The question addressed is which of 10 crystals that contain niobium has a Debye temperature of 322.21 K, within 10.00 K. The Debye temperature is calculated one candidate at a time with PET-OMat-S in UPET.

The mean nearest-neighbour distance of each candidate, as known from earlier calculations, is listed in the following table.

```
candidate  structure  mean nearest-neighbour distance (Å)
NbMnAs2        P-3m1                               2.5330
HfNbO4          P2_1                               2.0821
NaNbSO2       P4/mmm                               2.2584
TiNbO4        Pmn2_1                               1.9914
NbMo       CsCl type                               2.8016
Ta3Nb2Ru5       P2/m                               2.6686
Ba2LuNbO6      Fm-3m                               2.2388
NbMoN2           P-6                               2.0664
Hf2Nb2CN3         Pm                               2.2136
Li2NbVO6          R3                               1.8718
```

For crystals that contain niobium, it is known from earlier results that a larger mean nearest-neighbour distance mostly goes with a lower Debye temperature. Candidates are chosen with this in mind.

1. A first calculation was made for TiNbO4, giving 646.05 K.
2. That is too high, so the next candidate should have a larger mean nearest-neighbour distance: Ta3Nb2Ru5, with a mean nearest-neighbour distance of 2.6686 Å. It gives 345.09 K.
3. From a straight line through the last two points, the target is expected at a mean nearest-neighbour distance of about 2.7201 Å. The run was made for NbMo, whose mean nearest-neighbour distance of 2.8016 Å is closest, giving 321.12 K.

The target of 322.21 K is met by this crystal, so the search is ended here.